Which of the crystals that contain gallium has the wanted band gap

We seek, among 15 crystals that contain gallium, one with a band gap of 1.79 eV (tolerance 0.10 eV). Candidates are calculated one by one with PBE in VASP 6.6.1. All structures were first relaxed using PBEsol.

Each candidate's mean atomic mass is already available and is listed here.

| candidate | structure | mean atomic mass (u) |
|---|---|---|
| GaTlTeSe | Ima2 | 120.17 |
| VGa3 | Pm-3n | 65.03 |
| AlGa2InSb3As | Cm | 90.18 |
| Al3GaF12 | Im-3m | 23.67 |
| GaIn2BN4 | Pm | 45.78 |
| GaTlTeSe | P4/mbm | 120.17 |
| Y2GaAs3 | P-6m2 | 78.72 |
| Al2Ga2As3P | Cm | 56.14 |
| Al2Ga3Sb5 | R3m | 87.19 |
| La2AlGaNi8 | P-6m2 | 70.34 |
| Zr3Ga2 | P4/mbm | 82.62 |
| GaInO3 | Cm | 46.51 |
| Al2GaBN4 | I-42m | 23.82 |
| GaAlN2 | P4/mmm | 31.18 |
| Ta3Ga2 | P4/mbm | 136.46 |

Among crystals that contain gallium, a higher mean atomic mass has mostly gone with a smaller band gap in earlier results, and we use this to choose. The first candidate is VGa3. Its band gap comes out at 0.00 eV. Since the value falls short of the target, we choose a lower mean atomic mass: Al2GaBN4 (23.82 u), which gives 3.10 eV. A straight line through the last two results puts the target at a mean atomic mass of about 41.23 u. Of those left, GaIn2BN4 is nearest (45.78 u) and gives 0.76 eV. A linear estimate from the last two results gives a mean atomic mass of roughly 36.11 u. The closest remaining candidate is GaAlN2, at 31.18 u, which gives 1.13 eV. Result: no crystal found. On the evidence so far and the rule behind the search, the mean atomic mass of the crystal sought is expected to lie between 23.82 u and 31.18 u. The remaining candidates all fall outside this range. For reference, the closest value was 1.13 eV, obtained for GaAlN2.